The biaxial strain in the (001) plane at which Ba2CuO3 (Immm) attains a chosen density

We next determine the biaxial strain in the (001) plane that gives Ba2CuO3 (Immm) a density of 6.36 g/cm³, within 0.01 g/cm³, through a series of PBEsol calculations in VASP 6.6.1. Runs are available at 0, +1.2, +2.4 and +3.6 % and at no other settings.

The first run, at +3.6 %, gives 6.17 g/cm³. The value so far is too low. Since stretching a crystal usually lowers its density, the next run moved to +1.2 %, which gave 6.36 g/cm³. This is within the tolerance of the target value, so the search ends here after two runs.